### Finding the uniaxial strain along z at which Cs2AgBiBr6 (Fm-3m) reaches the wanted volume per atom

Goal: the uniaxial strain along z at which the volume per atom of Cs2AgBiBr6 (Fm-3m) reaches 34.09 Å³, within 0.05 Å³. Calculations with LDA in the unnamed plane-wave code answer this. The available settings are limited to 0, +0.75, +1.5, +2.25 and +3 %.

We start at +0.75 % and obtain 33.49 Å³.

So far the result is too low, and stretching a crystal usually gives it more volume. The search therefore moves to +2.25 %, giving 33.99 Å³.

The step helped but fell short, so we go further, to +3 %, which gives 34.24 Å³.

Neither +2.25 % nor +3 %, adjacent among the available settings, comes within tolerance of the target, although 34.09 Å³ lies between their results. The nearer one is +2.25 % (33.99 Å³). Interpolating linearly, the target would be reached at about +2.55 %.

Runs to date, in order of execution:

```
strain (%),volume per atom (Å³)
0.75,33.49
2.25,33.99
3,34.24
```